## Finding the biaxial strain in the (0001) plane that gives Te (P3_121) a target volume per atom

To find the biaxial strain in the (0001) plane at which Te (P3_121) has a volume per atom of 36.16 Å³ (within 0.04 Å³), I ran a series of PET-MAD-S 1.6 calculations in UPET. Please keep in mind that only -1, -0.5, 0, +0.5 and +1 % can be computed. Intermediate settings are not accessible.

At −0.5 %, the calculation gives 36.29 Å³.

Because stretching a crystal usually gives it more volume, and the current value is too high, the appropriate next step is −1 %. The run there gives 36.07 Å³.

Between −1 % and −0.5 %, two adjacent settings, the result passes the target of 36.16 Å³, but neither lies within the tolerance. The search therefore concludes without a match. The nearest result is that of −1 %, at 36.07 Å³, and a straight line between the two results suggests the target would be reached at approximately −0.80 %.